## Solution: the biaxial strain in the (0001) plane needed for a given mean nearest-neighbour distance of WMoTe2Se2 (P3m1)

We look for the biaxial strain in the (0001) plane that brings the mean nearest-neighbour distance of WMoTe2Se2 (P3m1) to 2.5998 Å, allowing a deviation of 0.0008 Å. Each run uses PBE+D3(BJ) in VASP. We are restricted to runs at 0, +0.75, +1.5 and +2.25 %.

A first run is made at +0.75 %, and it gives 2.6050 Å. It is known that stretching a crystal usually moves its atoms apart. Since the value so far is too high, this points the search toward 0 %, and that setting gives 2.6002 Å. This meets the target of 2.5998 Å within the tolerance, and the search ends.